# Screening crystals of three elements by mean nearest-neighbour distance

The question was which of 13 crystals of three elements has a mean nearest-neighbour distance of 2.78 Å, within 0.04 Å. The mean nearest-neighbour distance had to be calculated with PET-MAD-S 1.6 in UPET for one candidate at a time. For all candidates the mean atomic mass was already available, as follows:

| candidate | mean atomic mass (u) |
|---|---|
| V2SeS (P-6m2) | 53.23 |
| Ca2AsI (R-3m) | 70.49 |
| V3WC4 (P-3m1) | 48.09 |
| YNi2P2 (I4/mmm) | 53.65 |
| HfSiC2 (Cm) | 57.65 |
| Ti2InC (P6_3/mmc) | 55.64 |
| Si5Ge6Sn3 (R3m) | 66.60 |
| VWN2 (Amm2) | 65.70 |
| HgTe4S (Pmmn) | 123.84 |
| Ga2SbAs (P3m1) | 84.03 |
| HgGeTe2 (R-3m) | 132.10 |
| TiAl6Ru3 (Amm2) | 51.30 |
| Cu6SnSb (Pmm2) | 77.72 |

For crystals of three elements, earlier results indicate that the mean nearest-neighbour distance is mostly larger where the mean atomic mass is higher. The choice of candidates followed this.

1. I began with V3WC4, whose mean nearest-neighbour distance came out as 2.12 Å.
2. The result being too low, the next candidate was Ga2SbAs, which has a higher mean atomic mass (84.03 u). It gave 2.51 Å.
3. That is too low, so I took a crystal with a higher mean atomic mass next: HgTe4S, with a mean atomic mass of 123.84 u. It gave 2.78 Å.

This crystal is therefore the one sought, found after three runs.